**Search over pressure for a chosen lattice parameter c of BN (wurtzite)**

Calculations with GFN1-xTB in tblite 0.8.0 are used to find the pressure at which BN (wurtzite) has a lattice parameter c of 4.1937 Å, within 0.0010 Å. Calculations can be performed at 0, 2, 4 and 8 GPa only.

The initial run is made at 0 GPa and gives 4.2079 Å.

The current value is too high. Since pressure usually shortens the lattice parameters, the next run uses 4 GPa, which gives 4.1942 Å. That lies within the tolerance, which ends the search.